# Looking through crystals of space group R-3m that contain oxygen for the target band gap

This search covers 12 crystals of space group R-3m that contain oxygen. The aim is a band gap of 3.17 eV, within 0.08 eV, calculated with HSE06 in VASP, one crystal after another. The structures come from an earlier relaxation with PBE, a different method from the one used here.

The mean atomic mass is already known for every candidate:

```
candidate   mean atomic mass (u)
Li2TaCo3O8                  35.7
CuScO2                      35.1
AlAuO2                      64.0
AlAgO2                      41.7
LiRhO2                      35.5
BaNb2V2O11                  37.6
InAgO2                      63.7
Li2Co3SbO8                  31.5
RbKSn2O3                    58.6
Li2NbCo3O8                  29.4
AlCuO2                      30.6
K2Sn2O3                     51.9
```

For crystals of space group R-3m that contain oxygen, earlier results link a higher mean atomic mass to a smaller band gap in most cases. That guides which candidate comes next.

1. InAgO2 goes first, with a band gap of 1.50 eV.
2. Too low. We pick AlAgO2 with a lower mean atomic mass of 41.7 u and obtain 2.75 eV.
3. A straight line through the last two results puts the target at a mean atomic mass of about 34.3 u. Of the candidates left, CuScO2 comes nearest (35.1 u) and gives 3.70 eV.
4. The linear estimate from the last two results points to a mean atomic mass near 38.8 u. The closest remaining candidate is BaNb2V2O11, at 37.6 u. Result: 3.49 eV.

End of search: four runs give no match. Going by the rule and the results, the wanted crystal needs a mean atomic mass from 37.6 u to 41.7 u. The remaining candidates all lie outside that window, and BaNb2V2O11 comes closest with 3.49 eV.